## Finding a suitable formation energy among crystals of four elements

We have 16 crystals of four elements and want one whose formation energy is -1.87 eV/atom, give or take 0.10 eV/atom. The formation energy is calculated with VASP 6.6.1 at the LDA level, one crystal at a time.

Earlier calculations provide the following values of the volume per atom for the candidates.

| candidate | volume per atom (Å³) |
|---|---|
| BaLaAuSi3 (Amm2) | 23.062 |
| TiV2WO8 (Cmmm) | 10.034 |
| AlSbAsP (R3m) | 26.040 |
| Sr2HfPbO6 (Fm-3m) | 14.010 |
| BaSn2PbO6 (P4/mmm) | 13.490 |
| La2SnPbO6 (R3) | 15.533 |
| Zr2HfTiO8 (Immm) | 11.792 |
| SnGeSiC (P3m1) | 17.388 |
| AlGaIn4As6 (P3m1) | 25.737 |
| Zn5CdTe3S3 (P3m1) | 23.586 |
| MnCdSb2S2 (Pm) | 20.258 |
| MgZn2CdO4 (P3m1) | 12.435 |
| Al2In2AsP3 (Pmm2) | 22.914 |
| CsBa2PCl2 (P-6m2) | 34.131 |
| La2YAlO6 (C2/m) | 12.552 |
| Al2GaAg3Se6 (C2) | 23.483 |

Earlier results for crystals of four elements show that those with a larger volume per atom mostly have a higher formation energy. We use this to guide our choice.

The first candidate is AlSbAsP. Its formation energy comes out as -0.04 eV/atom. That is too high, so we pick a crystal with a smaller volume per atom: SnGeSiC, whose volume per atom is 17.388 Å³. It gives 0.44 eV/atom. For SnGeSiC, the result moved away from the target, not towards it. The volume per atom clearly does not tell the whole story, so the search goes on. We are above the target, so we go to TiV2WO8, whose volume per atom is smaller at 10.034 Å³. This gives -2.82 eV/atom. Using a linear estimate from the last two results, the target should lie at a volume per atom of about 12.177 Å³. The nearest candidate left is MgZn2CdO4, at 12.435 Å³, which gives -1.88 eV/atom. This is within the tolerance, so this crystal is the one we were looking for.